The pressure is sought at which GaAlN2 (Pmn2_1) has a mean nearest-neighbour distance of 1.8954 Å, to within 0.0010 Å. The mean nearest-neighbour distance is calculated with PBE using CP2K. Calculations are available only at the following settings: 0, 2, 4 and 6 GPa.

The search starts at 0 GPa, with a result of 1.9148 Å. It is known that pressure usually brings the atoms closer together. As the value was too high, the search moved to 4 GPa, and the result was 1.9015 Å. Linear estimation from the last two runs places the target near 5.8 GPa. The closest available setting, 6 GPa, gives 1.8953 Å. This meets the target within the tolerance. In total, three runs were needed.